**Screening crystals that contain lead for a target volume per atom**

Among 12 crystals that contain lead, we look for a volume per atom of 15.418 Å³, allowing 0.700 Å³. Candidates are calculated one after another with SevenNet-0 in SevenNet 0.13.0.

The mean atomic mass is already known for each candidate and is listed below.

```
candidate,structure,mean atomic mass (u)
SnPb3S4,P4/mmm,108.57
Pb2SeS,P-3m1,131.36
MgSn2Pb2Te2Se3,Cm,116.82
Ba3PbO4,Amm2,85.40
Ti2Pb2SO5,Amm2,62.22
PbBi,CsCl type,208.09
ZrAl2PbO6,R32,44.84
Nb3SnPb2O9,P-3m1,63.72
Cd2Pb3TeSe4,Cm,128.99
ZrTi2PbO6,R32,49.02
TaNbPb2O6,P4/mmm,78.42
TiSnPb2O6,P4mm,67.70
```

Among crystals that contain lead, a higher mean atomic mass has mostly gone with a larger volume per atom in earlier results. We use this to pick candidates. SnPb3S4 comes first, and its volume per atom is 26.556 Å³. The result is above the target. Next is ZrAl2PbO6, with a lower mean atomic mass of 44.84 u, giving 10.706 Å³. Fitting a straight line to the last two results gives a mean atomic mass near 63.79 u. Running Nb3SnPb2O9, at 63.72 u, yields 13.878 Å³. A straight line through the last two results puts the target at a mean atomic mass of about 72.89 u. The closest remaining candidate is TiSnPb2O6 (67.70 u), which gives 14.916 Å³. TiSnPb2O6 yields 14.916 Å³, close enough to 15.418 Å³. In all, four runs were needed.